## Selection of a crystal with a given change in volume per atom from a set of gallium-doped crystals that contain oxygen

The task is to identify which of 12 gallium-doped crystals that contain oxygen has a change in volume per atom of -1.09 % within 0.20 %. Candidates are calculated one after another with PET-OMat-S+D3(BJ), using UPET. Values of distance to the site's neighbours from earlier calculations are given below for all candidates.

| candidate | crystal structure | defect | mean distance to neighbours (Å) |
|---|---|---|---|
| Mg2HfGeO6 | R3 | Ga-doped, cell of 40 atoms | 2.03 |
| ZnSn2O3 | P2_1/m | Ga-doped, cell of 24 atoms | 2.06 |
| BaAl2Sb2O7 | R32 | Ga-doped, cell of 48 atoms | 1.85 |
| ScZnInO4 | R3m | Ga-doped, cell of 28 atoms | 1.92 |
| SiCO4 | P2_1 | Ga-doped, cell of 24 atoms | 1.83 |
| AlInO3 | R3c | Ga-doped, cell of 40 atoms | 2.06 |
| Cr2CdO4 | spinel | Ga-doped, cell of 28 atoms | 1.93 |
| ZnIn2GeO6 | R-3 | Ga-doped, cell of 40 atoms | 2.00 |
| Si2GeO6 | C2 | Ga-doped, cell of 36 atoms | 1.83 |
| NbInO4 | P2/c | Ga-doped, cell of 24 atoms | 2.06 |
| AlAgSiO4 | I-4 | Ga-doped, cell of 35 atoms | 1.84 |
| MgGeO3 | Cm | Ga-doped, cell of 30 atoms | 2.05 |

Among gallium-doped crystals that contain oxygen, earlier results indicate that the change in volume per atom is mostly smaller where the distance to the site's neighbours is larger. This trend was used in selecting candidates.

1. For Ga-doped Mg2HfGeO6, the first candidate, the change in volume per atom is calculated to be -0.68 %.
2. This result is too high, so a crystal with a larger distance to the site's neighbours is taken next: Ga-doped MgGeO3, with a distance to the site's neighbours of 2.05 Å. It gives 1.10 %.
3. For Ga-doped MgGeO3, the deviation from the target increased rather than decreased, indicating that the distance to the site's neighbours does not fully account for the result. The search proceeds nonetheless. With the result above the target, Ga-doped AlInO3 is selected next for its larger distance to the site's neighbours of 2.06 Å. This yields -1.11 %.

This crystal is thus the one sought, and no further candidates were calculated. In total, three runs were made.